This search covers 11 crystals that contain bismuth. The target volume per atom is 26.9 Å³, with a tolerance of 0.8 Å³. One candidate at a time is calculated with PBE, using VASP 6.6.1. The table below lists the mean atomic mass of each candidate. These values are already known.

```
candidate	structure	mean atomic mass (u)
Bi2S3	P-6m2	102.8
Bi6Te	P-1	197.4
WBi2	CdI2 type	200.6
BiTe	P6_3/mmc	168.3
GaBi2O3	P-4m2	89.3
BiSbS4	F-43m	76.5
ScBi2	P6/mmm	154.3
BiSbS4	Cmmm	76.5
GeBiS2Br	P4/mmm	85.1
BiBr2	P4_2/nmc	122.9
SnBi2O5	I4mm	77.1
```

For crystals that contain bismuth, earlier results link mean atomic mass and volume per atom. When the mean atomic mass is higher, the volume per atom is mostly larger as well. This guides the search.

The first candidate is BiSbS4 (F-43m). Its volume per atom comes out at 19.8 Å³. This result is too low. A crystal with a higher mean atomic mass is tried next. That is BiBr2, with a mean atomic mass of 122.9 u. It gives 39.9 Å³. A straight line through the last two results puts the target at a mean atomic mass of about 92.9 u. Among the remaining candidates, GaBi2O3 comes nearest, at 89.3 u. It gives 18.5 Å³. A linear estimate from the last two results points to a mean atomic mass of about 102.5 u. The closest remaining candidate is Bi2S3, with 102.8 u. Its result is 27.3 Å³. The result lies within the tolerance. So this is the crystal sought.